## A screen of crystals of space group I4_1/amd for a desired maximum zone-centre phonon frequency without LO shift

This section seeks, among 12 crystals of space group I4_1/amd, a crystal whose maximum zone-centre phonon frequency without LO shift equals 920.8 cm⁻¹ to within 20.0 cm⁻¹, with each candidate calculated in turn using PBEsol as implemented in VASP.

The table below gives the mean nearest-neighbour distance of the candidates, taken from earlier calculations.

| candidate | mean nearest-neighbour distance (Å) |
|---|---|
| CsReO4 | 1.968 |
| ZrCO4 | 1.525 |
| HfSiSe4 | 2.350 |
| YGaN2 | 2.042 |
| WB | 2.098 |
| ScAsO4 | 1.779 |
| HfTiSe4 | 2.387 |
| MgZnO2 | 2.101 |
| TaGaO4 | 1.845 |
| MgCrO4 | 1.718 |
| AlAg | 2.813 |
| MgWO4 | 1.828 |

The choice of candidates is guided by earlier results for crystals of space group I4_1/amd, in which the maximum zone-centre phonon frequency without LO shift is mostly lower where the mean nearest-neighbour distance is larger.

The first candidate is MgWO4, and its maximum zone-centre phonon frequency without LO shift is calculated to be 979.9 cm⁻¹. The result is too high, so a candidate with a larger mean nearest-neighbour distance is needed, and TaGaO4, at 1.845 Å, gives 922.2 cm⁻¹. This is accordingly the crystal that the search set out to find.